The question is which of 10 crystals that contain aluminium has a shear modulus of 59.8 GPa, within 2.0 GPa. The shear modulus is calculated for one candidate at a time, with SevenNet-0 in SevenNet.

The table below gives the mean nearest-neighbour distance for each candidate. These values come from earlier calculations.

| candidate | mean nearest-neighbour distance (Å) |
|---|---|
| Al2NiPd (P2_1/m) | 2.470 |
| YAlGaN3 (P2_1) | 1.971 |
| Al2GaInO6 (R32) | 1.947 |
| AlIn4BiP4 (Cm) | 2.544 |
| NbAlMoC (P-6m2) | 2.324 |
| Mn2ZnAl4Ni (Pmmm) | 2.604 |
| MnAlSi (P4/nmm) | 2.430 |
| Al5Cu3Ag2 (C2/m) | 2.505 |
| AlIn2Sb2As (P3m1) | 2.704 |
| Al5CoCuPt2Ir (Pm) | 2.559 |

Earlier results for crystals that contain aluminium help here. In them, mean nearest-neighbour distance and shear modulus mostly move in opposite directions. The choice of candidate follows from this.

AlIn2Sb2As is the first candidate. It gives a shear modulus of 13.7 GPa. The value is too low. We therefore choose a crystal with a smaller mean nearest-neighbour distance. That crystal is YAlGaN3, with 1.971 Å. It gives 60.6 GPa. The value meets the target of 59.8 GPa. The search ends with this crystal.